Which of 12 crystals of four elements has a volume per atom of 21.43 Å³, within 0.70 Å³? Calculations with LDA in VASP, one candidate at a time, can find out. Known values of mean atomic mass for all candidates are collected below.

| candidate | structure | mean atomic mass (u) |
|---|---|---|
| Cd3HgTe3S | R3m | 119.1 |
| LiZnAuSn | F-43m | 97.0 |
| La2GaAg4Sn | R-3m | 112.2 |
| Cs2Zn3N2O | P6/mmm | 63.2 |
| MnCoNi3Pt3 | P-4m2 | 109.4 |
| Cd3HgTe2Se2 | P3m1 | 118.9 |
| SrZr2PbO6 | Amm2 | 57.3 |
| SrGaGeH | P3m1 | 57.7 |
| EuSiCO | P3m1 | 52.0 |
| NbWTe2Se2 | P3m1 | 115.0 |
| ScGaInN3 | C2/m | 45.3 |
| Ba2CaMoO6 | I4/m | 50.7 |

Guided by earlier results for crystals of four elements, the search relies on the finding that those with a higher mean atomic mass mostly show a larger volume per atom.

The first candidate is MnCoNi3Pt3, and its volume per atom comes out as 12.25 Å³.

To bring the value up, a crystal with a higher mean atomic mass is chosen: Cd3HgTe3S, at 119.1 u. It gives 30.80 Å³.

Going by a straight line through the last two results, the target should sit at a mean atomic mass of about 114.2 u. Next comes NbWTe2Se2 (115.0 u), giving 22.35 Å³.

Too high, then. Next is La2GaAg4Sn, whose mean atomic mass of 112.2 u is lower, and it yields 21.12 Å³.

That matches the target of 21.43 Å³, so this crystal is the one sought.